For 10 films that contain germanium I look for an ionisation energy of 9.68 eV, allowing 0.10 eV. The ionisation energy is calculated in VASP 6.6.1 with HSE06, one candidate after another. The structures used here had been relaxed beforehand with PBEsol, not with the method of the calculations themselves.

The following table collects the band gaps of the candidates, taken from earlier calculations.

```
candidate	crystal structure	film	band gap (eV)
SiGe4Sn(010)	Imm2	8.2 Å, H-capped	1.5
Sc2GeS4(100)	I-4m2	5.2 Å	1.8
Ge2SnO6(001)	C2/c	5.3 Å	2.7
SiGe3(10-10)	P6_3mc	6.9 Å, H-capped	1.8
Si3GeSn2(100)	Imm2	6.2 Å, H-capped	1.7
SiGeO4(110)	I4_1md	6.5 Å	4.8
TiGeO4(001)	P2_1/c	9.8 Å	3.7
Ge4Br(111)	–	13 Å, H-capped, Br at the surface	0.9
Si2Ge3Sn(100)	I-4m2	4.1 Å, H-capped	2.2
Si3Ge2(100)	C2/m	9.8 Å, H-capped	1.6
```

For films that contain germanium, earlier results show that a higher ionisation energy mostly comes with a larger band gap. This guides my choice among the candidates.

The first candidate is Si3GeSn2(100), and its ionisation energy comes out as 5.01 eV.

Since the result lies below the target, I choose a candidate with a larger band gap. It is SiGeO4(110) (4.8 eV), and the result is 9.73 eV.

So SiGeO4(110) is the answer, with 9.73 eV, found in two runs.